At which strain along [111] under uniaxial stress does the volume per atom of In4Se3S (Pm-3m) reach 24.038 Å³, within 0.009 Å³? I answer this question with PBEsol calculations in the unnamed plane-wave code. The settings at which I am able to carry out runs are -1.5, 0, +1.5 and +3 %.

A run at 0 % comes first, and it yields 23.925 Å³. My result is too low at this point. Since stretching a crystal usually gives it more volume, the next setting should be +3 %. It gives 24.043 Å³. That is close enough to the target of 24.038 Å³, and I stop after two runs.